At which strain along [001] under uniaxial stress does the volume per atom of Al8As5P3 (Pm) come to 21.246 Å³, within 0.020 Å³? This is answered with calculations in tblite, using GFN1-xTB. The available settings are limited to -3.6, -2.4, -1.2 and 0 %.

We begin with a run at 0 %. This gives 21.509 Å³.

The current value is too high. From physics, stretching a crystal usually gives it more volume. The search therefore moves to −2.4 %. This run gives 21.258 Å³.

That meets the target of 21.246 Å³. No further runs are needed.